This experiment determines, with PBE+D3(BJ) in VASP, the strain along [11-20] under uniaxial stress at which VSbSe4 (P-6m2) has a volume per atom within 0.01 Å³ of 22.21 Å³. The available settings are limited to -0.5, 0, +0.5 and +1 %, and each run uses one of these.

Starting at +0.5 %, the calculation yields 22.32 Å³.

At this stage the result is too high, and stretching a crystal usually gives it more volume. Setting 0 % is therefore run next. It gives 22.27 Å³.

On a linear estimate the target lies at about −0.60 %. Of the settings available, −0.5 % is nearest. It gives 22.22 Å³.

That lies within the tolerance, and no further runs are needed.